To find the pressure that gives Sr2TaAlO6 (P4/mmm) a density of 6.77 g/cm³ within 0.01 g/cm³, I ran PBEsol calculations in VASP 6.6.1. The setup allows runs at 0, 2, 4, 6 and 8 GPa and at no other settings.

At 0 GPa, the first run gives 6.63 g/cm³. The value so far is too low. Since pressure raises the density, the next run was 2 GPa, which gave 6.70 g/cm³.

The last two runs give a linear estimate of about 4.0 GPa. The next run is at 4 GPa, the nearest setting, and gives 6.77 g/cm³. This meets the target of 6.77 g/cm³ within the tolerance, and the search stops after three runs.